The maximum zone-centre phonon frequency without LO shift of crystals that contain copper: a search for a wanted value

Here we search 11 crystals that contain copper for a maximum zone-centre phonon frequency without LO shift of 235.5 cm⁻¹, allowing 20.0 cm⁻¹. The calculations use PET-MAD-S 1.6 in UPET 0.3.1 and treat one candidate at a time.

Before starting, it helps to recall the mean nearest-neighbour distance of the candidates, known from earlier calculations:

```
candidate      structure  mean nearest-neighbour distance (Å)
KTiCuN2            P-4m2                               2.1782
Cu2AgSbSe4         I-42m                               2.4581
Li4Cu3Au3Ge2          Cm                               2.6007
CuAgCl2           P4/mmm                               2.6736
Cu2HgSnTe4           I-4                               2.6402
Ti2AlCu             P3m1                               2.6702
Mg3Cu5              C222                               2.6239
AlCu2Ag            F-43m                               2.6033
HfCuN2              P3m1                               1.9934
AlCuBrN       I2_12_12_1                               2.0186
Cu2GePbSe4           I-4                               2.4981
```

To choose among the candidates, we use a trend seen in earlier results for crystals that contain copper: those with a larger mean nearest-neighbour distance mostly show a lower maximum zone-centre phonon frequency without LO shift. The calculation for Ti2AlCu comes first and gives 300.8 cm⁻¹. This is too high, so we turn to a crystal with a larger mean nearest-neighbour distance: CuAgCl2, whose mean nearest-neighbour distance is 2.6736 Å. It gives 229.9 cm⁻¹. The value for CuAgCl2, 229.9 cm⁻¹, lies within the tolerance, and we stop after two runs.